Here is how I looked for the pressure that brings the maximum zone-centre phonon frequency without LO shift of GeO2 (rutile) to 819.68 cm⁻¹, within 4.00 cm⁻¹. All runs used PBEsol in VASP 6.6.1. The setup allows runs at 0, 5, 10 and 15 GPa, but not at any other setting.

At 5 GPa, the first result was 843.97 cm⁻¹. The value was above the target, so I added a run at 0 GPa to see the direction. That gave 817.22 cm⁻¹.

This lands close enough to the target of 819.68 cm⁻¹, and the search ended after two runs. For exactly 819.68 cm⁻¹, interpolating between the runs suggests roughly 0.46 GPa.